Calculations with r2SCAN+rVV10 in VASP are used to find the biaxial strain in its plane at which the band gap of Ge2TeSe (single layer) matches 0.84 eV, with a tolerance of 0.01 eV. Runs were possible at 0, +0.5, +1 and +2 % only, and the discussion below is confined to these settings.

A first run is made at 0 %, yielding 0.73 eV.
An extreme setting was chosen for the first run, and the result falls short of the target. Consequently the search is confined to one side of the range. The next run, at +0.5 %, returns 0.80 eV.
Drawing a straight line through the two most recent results, the target would be met at approximately +0.79 %. The calculation is therefore made at +1 %, the nearest available setting, and gives 0.84 eV.
With this result, the target of 0.84 eV is met within the tolerance, and the search concludes after three runs.